We want a crystal among 11 films with (001) faces whose ionisation energy is 9.204 eV to within 0.100 eV. Each candidate is calculated separately with HSE06@PBE in GPAW. The crystal structures had been relaxed with PBE before these calculations. Each candidate's band gap is already available from earlier calculations, as shown here.

| candidate | crystal structure | film | band gap (eV) |
|---|---|---|---|
| SiGe(001) | Pmma | 5.6 Å, H-capped | 2.579 |
| CaWO4(001) | I4_1/a | 11.5 Å | 5.788 |
| CaMgH4(001) | P2_1/m | 12.0 Å | 3.857 |
| KF(001) | rock salt | 8.1 Å | 7.084 |
| Si2SeO3(001) | – | 7 Å, Se at the surface | 3.543 |
| AlPO4(001) | P2_1 | 13.5 Å | 6.381 |
| Ba2SnO4(001) | I4/mmm | 6.7 Å | 3.597 |
| KI(001) | rock salt | 10.8 Å | 4.808 |
| AgCl(001) | rock salt | 11.2 Å | 2.595 |
| YNbO4(001) | P2/c | 8.0 Å | 5.604 |
| MgC2(001) | I4/mmm | 14.1 Å | 3.455 |

Among films with (001) faces, a larger band gap has mostly gone with a higher ionisation energy in earlier results, and the search uses this.

The first calculation, for CaMgH4(001), gives an ionisation energy of 5.481 eV.

The value is too low. Moving to a larger band gap, we take AlPO4(001), whose band gap is 6.381 eV, and obtain 9.226 eV.

This crystal is the one that was looked for, so the search ends after two runs.